Finding the biaxial strain in the (010) plane that gives TiGe3O8 (C2/m) the wanted effective hole mass

This entry searches for the biaxial strain in the (010) plane at which the effective hole mass of TiGe3O8 (C2/m) is 1.489 mₑ, allowing 0.007 mₑ. PBE calculations in SIESTA supply the values. All structures had first been relaxed using r2SCAN. For reference, the settings that can be run are -1, 0, +1 and +2 %. Values in between cannot be computed directly.

First run: at 0 %, the value is 1.438 mₑ. Too low so far. Since a single run gives no direction, a second one follows at −1 %, with 1.405 mₑ. A straight line through the last two runs reaches the target at about +1.5 %. The nearest available setting is +2 %, which gives 1.554 mₑ. From the last two runs, a linear estimate gives +0.7 %. The closest setting available is +1 %, and it gives 1.487 mₑ. That is close enough to the target of 1.489 mₑ, and the search stops after four runs.